## Selecting among crystals of space group Imm2 by mean nearest-neighbour distance

To find a crystal among 14 crystals of space group Imm2 with a mean nearest-neighbour distance of 2.580 Å to within 0.030 Å, sequential SevenNet-l3i5 calculations were carried out in SevenNet. The following table contains the mean atomic mass of all candidates, which was known in advance.

| candidate | mean atomic mass (u) |
|---|---|
| FeCoNi | 57.8 |
| Na2LiN3O6 | 15.9 |
| Mg2Hg3Te5 | 128.8 |
| CdHg4Se5 | 131.0 |
| Zn4HgTeSe4 | 90.6 |
| LuScAl2O6 | 37.0 |
| Mg2Hg3Se5 | 104.5 |
| CoNiPt | 104.2 |
| TiMoP2 | 51.4 |
| CdHg4S5 | 107.5 |
| Mg3Se2S | 43.8 |
| ZrHfTi2VN5 | 48.6 |
| Hf3TiN4 | 79.9 |
| Mg2Hg3S5 | 81.1 |

Among crystals of space group Imm2, a higher mean atomic mass had mostly gone with a larger mean nearest-neighbour distance in earlier results, and this was used to select the next candidate.

First, 2.842 Å was obtained for Mg2Hg3Te5.

The value lay above the target, and the search moved to a lower mean atomic mass. The candidate CoNiPt, with a mean atomic mass of 104.2 u, gave 2.566 Å.

This crystal was therefore identified as the one sought, and the search ended after two runs.